The aim of this part of the work was to locate the pressure for which the lattice parameter c of Ba2NbBiO6 (P4/mmm) equals 8.4425 Å within a tolerance of 0.0100 Å. The calculations were carried out with r2SCAN in the unnamed code. Since runs are possible only at 0, 2.5, 5, 7.5 and 10 GPa, the answer is restricted to these values.

At 0 GPa, the initial run gives 8.5792 Å. It is known that pressure usually shortens the lattice parameters. As the current result was too high, this pointed to 5 GPa as the next setting, and the run there gave 8.4671 Å. Because the value moved towards the target but fell short, we went on to 7.5 GPa, where the calculation yields 8.4167 Å. The target of 8.4425 Å falls between the results obtained at 5 GPa and 7.5 GPa, which are neighbours among the available settings. Neither result is within the tolerance, however, and the search therefore found no setting. The closest is 5 GPa, which gave 8.4671 Å, while linear interpolation puts the crossing at about 6.2 GPa.